Adjustment of the lattice parameter c of NbN (I4_1md) by share of Nb replaced by Ta

At which share of Nb replaced by Ta does the lattice parameter c of NbN (I4_1md) come to 10.2292 Å, to within 0.0020 Å? Calculations with PBEsol in VASP 6.6.1 are used to answer this. Calculations are available only at the following settings: 0, 25, 50, 75 and 100 %.

A first calculation at 0 % returns 10.2368 Å.

At the extreme setting used first, the value was too high. This leaves only the settings on one side to be tried. The run at 25 % gives 10.2282 Å. The result is within the tolerance, so no further run is needed. In total, two runs were made.